Exercise: screening films with (11-20) faces for a chosen electron affinity

Among 14 films with (11-20) faces, which one has an electron affinity of 3.375 eV, within 0.100 eV? I find out with AM05 calculations in SIESTA, one crystal at a time. Before these calculations, I relaxed the crystal structures with a different method, PBE.

Earlier calculations give the band gap for each candidate, as listed here.

```
candidate          crystal structure             film  band gap (eV)
Al2InSb3(11-20)                 P3m1            9.0 Å          0.887
Li3LaSeC(11-20)                 P3m1           10.1 Å          1.234
Al2Ga3Sb5(11-20)                 R3m            8.8 Å          0.785
CsMgCl3(11-20)              P6_3/mmc            7.4 Å          5.373
In3As2P(11-20)                  P3m1            6.5 Å          0.633
TiSi3C4(11-20)                  P3m1            6.3 Å          1.033
Ga2BiP(11-20)                    R3m            8.4 Å          0.733
Mg4CdSe5(11-20)                  R3m            6.4 Å          2.418
AlGa2InAs4(11-20)                R3m            8.3 Å          1.229
ZnCd2Te3(11-20)                 P3m1            6.8 Å          1.714
AlH3(11-20)                     R-3c            9.0 Å          1.715
Si(11-20)                        R-3  7.1 Å, H-capped          1.356
Al2In3P5(11-20)                  R3m            4.1 Å          2.076
GaInP2(11-20)                   P3m1            6.1 Å          1.131
```

I choose the candidates using a trend from earlier results: among films with (11-20) faces, the electron affinity is mostly smaller where the band gap is larger. For ZnCd2Te3(11-20), the first candidate, I get an electron affinity of 3.562 eV. The result is above the target. I therefore choose Al2In3P5(11-20), with a larger band gap of 2.076 eV, and get 3.495 eV. From a linear estimate through the last two results, I expect the target near a band gap of 2.724 eV. The closest remaining candidate is Mg4CdSe5(11-20), at 2.418 eV. It yields 3.280 eV. It matches the target of 3.375 eV within the tolerance, so this is the crystal I was looking for.